## Finding the biaxial strain in the (001) plane that gives Sr2RuSnO6 (I4/m) a chosen mean nearest-neighbour distance

Here we search for the biaxial strain in the (001) plane that brings the mean nearest-neighbour distance of Sr2RuSnO6 (I4/m) to 2.1381 Å, to within 0.0020 Å. Each trial is a calculation with PBE in VASP 6.6.1. Only -1.5, 0, +1.5 and +3 % are available as settings for the runs, and any answer must be chosen from among them.

To get started, we calculate at 0 % and obtain 2.1325 Å. With a value that is too low, we can use what physics tells us to pick the next setting. In this case stretching a crystal usually moves its atoms apart, which points toward +3 %, and that setting gives 2.1490 Å. The last two runs define a straight line that crosses the target at around +1.0 %. At +1.5 %, the closest setting to that, the result is 2.1416 Å. No setting hits the target 2.1381 Å within the tolerance. It lies between the results for 0 % and +1.5 %, two neighbouring settings, and +1.5 % is the nearer of them, with 2.1416 Å. A straight line between those two results would meet the target at about +0.9 %.